### Tuning the lattice parameter a of Y3ScO6 (R3) through the share of Y replaced by La

For Y3ScO6 (R3), the share of Y replaced by La is to be found at which the lattice parameter a comes to 5.8193 Å, with a tolerance of 0.0200 Å. The runs are done with PBE in VASP. No settings other than 0, 33.3, 66.7 and 100 % are accessible for the runs.

The first run is made at 66.7 %, and 5.9085 Å is obtained. The result is too high, and the direction cannot be told from a single run. At 0 %, 5.6971 Å is then found. The linear estimate from the last two runs is about 39 %. At 33.3 %, the closest setting available, 5.8183 Å is obtained. With 5.8183 Å at 33.3 %, the target is reached. The search took three runs.